I am looking for a crystal among 9 crystals of space group P3m1 that contain selenium whose band gap is 0.578 eV, within 0.050 eV. Each candidate is calculated in turn with AM05 in VASP. The crystal structures had been relaxed with PBEsol before these calculations. The following table gives the known mean atomic mass for every candidate.

```
candidate      mean atomic mass (u)
Cu4TeSeS2                     65.61
Mg4TeSeS2                     45.99
ZnCd2Te2Se                   104.06
MgCd2Te2Se                    97.22
HgCdSe2                      117.74
MgZnCd4Te4Se2                100.64
ZnCdSeS                       72.21
Zn2Cd2TeSe2S                  84.15
Hg4TeSeS2                    134.13
```

Earlier results for crystals of space group P3m1 that contain selenium show that those with a higher mean atomic mass mostly have a smaller band gap. This guides the choice of the next candidate.

Starting with HgCdSe2, the band gap is 0.000 eV. The value falls short, so I move to MgCd2Te2Se, where the mean atomic mass is lower (97.22 u). It gives 0.651 eV. A straight line through the last two results puts the target at a mean atomic mass of about 99.52 u. Of those left, MgZnCd4Te4Se2 comes nearest (100.64 u). It gives 0.561 eV. This is the crystal that was looked for, so the search ends here.